# Searching among crystals of space group Imm2 that contain bismuth for a chosen bulk modulus

Out of 9 crystals of space group Imm2 that contain bismuth, one is sought whose bulk modulus equals 24 GPa within 1 GPa. The bulk modulus is computed candidate by candidate with PET-MAD-S 1.6 in UPET.

For each candidate, earlier calculations provide the formation energy. They are summarised below.

\begin{tabular}{lr}
\hline
candidate & formation energy (eV/atom) \\
\hline
SrCaBi & -0.9219 \\
BaSrBi & -0.9739 \\
Al2GaBi2P & -0.1419 \\
Ga6In2BiAs6P & -0.3409 \\
SrLaBi & -0.8355 \\
RbSrBi & -0.6257 \\
GaIn2BiSb2 & -0.1627 \\
GaIn2Bi3 & -0.0661 \\
TaNbBi2 & 0.3491 \\
\hline
\end{tabular}

Earlier work on crystals of space group Imm2 that contain bismuth links the formation energy to the bulk modulus. Where the formation energy is higher, the bulk modulus is mostly higher as well. This guides the selection.

First, SrLaBi is examined. Its bulk modulus is 39 GPa. This result is too high. A crystal with a lower formation energy is taken next. This is BaSrBi, with a formation energy of -0.9739 eV/atom, and it gives 24 GPa. This is the crystal that was looked for. No further candidate needs to be examined.